Here we search for the biaxial strain in the (001) plane at which the volume per atom of ScZn2CuSe4 (I-42m) equals 24.11 Å³ to within 0.03 Å³, using PBE in Quantum ESPRESSO. We can only run the calculation at -3, -2, -1 and 0 %.

Our first run is at −3 % and gives 23.56 Å³. The value so far is too low. Since stretching a crystal usually gives it more volume, the next setting to try is −2 %, which gave 23.76 Å³.

Following a straight line through the last two runs, the target falls at about −0.3 %. So the next run is at 0 %, the nearest available setting, giving 24.10 Å³. That is within the tolerance, so the search stops here.